Task: among 12 crystals of space group R3m, find one with a minimum direct gap of 0.254 eV to within 0.040 eV. Candidates are calculated one after another with HSEsol in VASP. The structures used here were relaxed with PBE+D3(BJ) first. Known mean atomic mass values for the candidates:

```
candidate  mean atomic mass (u)
Zn2PBr                     60.4
NaBiAsBr                   96.7
Ga2TeSe                    86.5
Bi3SbS6                    94.1
BiSbTe2Se                 133.0
BiSbTe3                   142.7
GaInTe2                   109.9
InSbTeSe2                 104.4
Bi3SbSe6                  122.3
ScSbTe2Se                 100.2
BiSbTeSe2                 123.3
ZrHfI2N2                   91.9
```

Earlier results for crystals of space group R3m show that those with a higher mean atomic mass mostly have a smaller minimum direct gap, which helps pick the next candidate.

First candidate: GaInTe2, with a minimum direct gap of 0.569 eV.

Since the value exceeds the target, the next candidate is BiSbTeSe2, whose mean atomic mass is higher at 123.3 u. Its result is 0.638 eV.

Not what the rule of thumb predicted: BiSbTeSe2 is further off. Mean atomic mass isn't everything here. On to the next. Since the value exceeds the target, the next candidate is BiSbTe2Se, whose mean atomic mass is higher at 133.0 u. Its result is 0.430 eV.

A straight line through the last two results puts the target at a mean atomic mass of about 141.2 u. Of those left, BiSbTe3 (142.7 u) is closest, and it gives 0.277 eV.

So this crystal is the one the search was after. Done after four runs.